Finding a crystal with a chosen band gap among crystals that contain silicon

The task is to find, among 14 crystals that contain silicon, a crystal with a band gap of 2.19 eV to within 0.20 eV. Each candidate is calculated in turn with PBE in ABINIT. The candidates and their volumes per atom, known from earlier calculations, are listed below.

| candidate | volume per atom (Å³) |
|---|---|
| ZrHfSi2O8 (I-4m2) | 11.076 |
| Ru4Si3Ge (R3) | 13.631 |
| PdSi (I-4m2) | 15.841 |
| CaMgSi (Pnma) | 22.919 |
| Ti2PdPtSiGe (P-4m2) | 17.403 |
| SiGe3O8 (Pmmm) | 9.219 |
| MgSiN2 (P3m1) | 11.108 |
| MgSiO3 (R3c) | 8.616 |
| LaNbSi2O8 (I-4m2) | 12.106 |
| Si2Sn (P6/mmm) | 20.383 |
| YNbSi2O8 (I-4m2) | 11.294 |
| VWSi4 (P4/mmm) | 13.271 |
| MgSiP2 (P3m1) | 21.753 |
| SiC (zinc blende) | 10.505 |

Previous results for crystals that contain silicon suggest that their band gap mostly falls as the volume per atom rises, being smaller where the volume per atom is larger. This relation guided which candidates were tried. For the first candidate, PdSi, the calculation gives 0.00 eV. With the result too low, the search moves to SiC, whose volume per atom of 10.505 Å³ is smaller, and obtains 1.38 eV. The result is below the target, so MgSiO3, with a smaller volume per atom of 8.616 Å³, is calculated next and gives 5.13 eV. A linear estimate from the last two results places the target near a volume per atom of 10.097 Å³, so we take SiGe3O8, the closest remaining candidate at 9.219 Å³, which yields 2.02 eV. Its value matches the target of 2.19 eV within the tolerance, so this crystal is the one the search was looking for.